In this part I wanted to find out at which biaxial strain in the (10-10) plane the basal-plane lattice thermal conductivity at 300 K of MgCO3 (R-3c) reaches 15.3 W/(m K), within 0.3 W/(m K). To answer this I ran calculations with PET-MAD-S 1.6 in UPET. Runs were possible only at -0.8, 0, +0.8 and +1.6 %, so I had to choose from these values.

I started at 0 % and got 16.1 W/(m K). Since the result was too high and a single run did not show the direction, I ran a second calculation at +1.6 %, which gave 13.3 W/(m K).

I drew a straight line through my last two results, which crosses the target near +0.46 %. The nearest setting available was +0.8 %, giving 14.8 W/(m K). I found no setting that works. The neighbouring settings 0 % and +0.8 % give results on either side of 15.3 W/(m K), yet both are outside the tolerance. Of the two, +0.8 % comes closest with 14.8 W/(m K), and a linear estimate puts the target at about +0.49 %.

For reference, the table gives each of these runs in the sequence I ran them.

\begin{tabular}{lr}
\hline
strain (\%) & basal-plane lattice thermal conductivity at 300 K (W/(m K)) \\
\hline
0 & 16.1 \\
1.6 & 13.3 \\
0.8 & 14.8 \\
\hline
\end{tabular}